Runs with PBE in VASP 6.6.1 search for the strain along [001] under uniaxial stress that brings the volume per atom of TaSiC2 (Pm) to 12.35 Å³, within 0.01 Å³. The available settings are -2.25, -1.5, -0.75 and 0 %, and nothing in between can be run.

At 0 %, the first result is 12.41 Å³.

Current value: too high. It is known that stretching a crystal usually gives it more volume. Accordingly, −1.5 % comes next and gives 12.35 Å³.

This lies within the tolerance. Done in two runs.